**Value of the pressure for a chosen mean nearest-neighbour distance in GaInTeSe (P2/m)**

For GaInTeSe (P2/m), the pressure is sought at which the mean nearest-neighbour distance comes to 2.8560 Å within 0.0020 Å. The runs use PET-OMat-S in UPET. Calculations are available only at the following settings: 0, 1, 2 and 3 GPa.

Starting at 0 GPa, the value comes out as 2.8926 Å. Because pressure usually brings the atoms closer together and the value so far is too high, 2 GPa is the setting to try next. It gives 2.8696 Å.

Drawing a straight line through the last two results puts the target near 3.2 GPa. At 3 GPa, the nearest setting, the value is 2.8556 Å. At 3 GPa, the result of 2.8556 Å meets the target. In all, three runs were made.